For GaInN2 (P4/mmm), the pressure giving a mean nearest-neighbour distance of 2.2251 Å within 0.0030 Å is sought through SevenNet-l3i5 calculations in SevenNet 0.13.0. Runs are available at 0, 5, 10 and 20 GPa and at no intermediate values.

At 0 GPa, the initial calculation yields 2.2599 Å. At this stage the result is too high. It is known that pressure usually brings the atoms closer together. The search therefore moves to 5 GPa, which yields 2.2424 Å. From a straight line through the two latest results, the target lies near 9.9 GPa. We use 10 GPa, the closest setting, and obtain 2.2262 Å. Since this matches the target of 2.2251 Å within the tolerance, no further runs are needed.